The biaxial strain in the (0001) plane is to be found at which WMoTe2Se2 (P-6m2) has a minimum direct gap of 0.250 eV, within 0.010 eV. Calculations are done with r2SCAN+D3(BJ) in GPAW. No settings other than -0.75, 0, +0.75 and +1.5 % are available for runs.

First, -0.75 % is tried, giving 0.488 eV. The result from the first run, made at one end of the settings, is too high. The search is thus confined to one side, and +0.75 % follows. The value obtained is 0.322 eV. The last two runs, joined by a straight line, point to about +1.40 %. At +1.5 %, the nearest available, 0.248 eV is obtained. This is within the tolerance of the target, and the search ends.